We look for a crystal with a mean nearest-neighbour distance of 2.5595 Å, give or take 0.0200 Å, among 12 crystals of space group Cm that contain molybdenum. The calculations use PET-OMat-S in UPET and are done for one candidate at a time. The table below lists the candidates with their mean atomic mass, which is already known.

| candidate | mean atomic mass (u) |
|---|---|
| TiMoSnTe6 | 114.24 |
| Zr3Hf2MoN6 | 67.55 |
| VMoH | 49.30 |
| Ta2WMo3C6 | 75.47 |
| ZrHfMo2N4 | 64.71 |
| TaCu5RhMo | 87.19 |
| WMo6C7 | 60.26 |
| W5Mo3N8 | 82.44 |
| W2MoSi5Ge | 75.19 |
| CrW2MoN4 | 71.46 |
| WMoAs2P2 | 81.93 |
| Ta2Nb2WMoC3N3 | 75.46 |

For crystals of space group Cm that contain molybdenum, earlier results suggest that the mean nearest-neighbour distance tends to be larger when the mean atomic mass is higher. We let this guide the search.

For the first candidate, Ta2WMo3C6, we obtain a mean nearest-neighbour distance of 2.1452 Å.

Since the value is too low, we look for a higher mean atomic mass. TaCu5RhMo, at 87.19 u, gives 2.5677 Å.

Since this crystal meets the target, the search is finished after two runs.